We look for a crystal among 12 crystals of two elements whose density is 3.88 g/cm³, to within 0.20 g/cm³. Each candidate is calculated in turn, using PW91 in VASP 6.6.1. For every candidate, the mean atomic mass is known in advance. It is listed below.

```
candidate     structure  mean atomic mass (u)
In2Au      antifluorite                 142.2
BaS           rock salt                  84.7
TiPd             P4/mmm                  77.1
CoO             WC type                  37.5
Cu2O              Pn-3m                  47.7
Mg3Sb2            P-3m1                  63.3
KBr           rock salt                  59.5
HfO2             rutile                  70.2
MgO2               Pa-3                  18.8
BeTe        zinc blende                  68.3
Al2O3              R-3c                  20.4
TaP              I4_1md                 106.0
```

For crystals of two elements, earlier results link the mean atomic mass and the density. Where the mean atomic mass is higher, the density is mostly higher. This guides the selection.

The first candidate is In2Au. Its density comes out as 9.37 g/cm³. The target is lower than this result. A candidate with a lower mean atomic mass is therefore chosen. HfO2, at 70.2 u, gives 9.19 g/cm³. This is too high. A crystal with a lower mean atomic mass is next: MgO2, with 18.8 u. It gives 3.22 g/cm³. A straight line through the last two results puts the target at a mean atomic mass of about 24.5 u. Of the crystals left, Al2O3 comes nearest with 20.4 u, and it gives 3.88 g/cm³. The tolerance is met by this crystal. The search took four runs in total.